For 9 films that contain silver, a surface energy of 1.167 J/m² is sought, within 0.020 J/m². One candidate at a time is calculated, using EAM in LAMMPS.

The mean nearest-neighbour distance of each candidate is known from earlier calculations. The values are listed below.

```
candidate       crystal structure    film  mean nearest-neighbour distance (Å)
Ag6Au(11-20)                  R-3   3.8 Å                                 2.73
Al4Ag(10-11)                 R-3m   7.5 Å                                 2.76
AlCuAg2(11-20)               P3m1   5.7 Å                                 2.64
CoCuAg(11-20)                P3m1   5.3 Å                                 2.50
Ag2Pd7(11-20)               P-31m   9.6 Å                                 2.68
Ag2Pd(001)                   Immm   4.3 Å                                 2.76
CoCu2Ag(11-20)              P-6m2   5.2 Å                                 2.50
TiAg2Au(110)               P4/mmm   9.5 Å                                 2.81
TiAg(100)                  P4/nmm  10.2 Å                                 2.85
```

Among films that contain silver, a larger mean nearest-neighbour distance has mostly been found together with a lower surface energy. The choice of candidates is guided by this. A first calculation is made for Al4Ag(10-11). It gives 1.058 J/m². The result is too low. A smaller mean nearest-neighbour distance is therefore sought. Ag2Pd7(11-20) is chosen (2.68 Å), and it gives 1.568 J/m². The target is placed at a mean nearest-neighbour distance of about 2.74 Å by a straight line. The nearest candidate left is Ag6Au(11-20), with 2.73 Å. It gives 1.169 J/m². This crystal is accordingly the one looked for, and no further crystals are examined.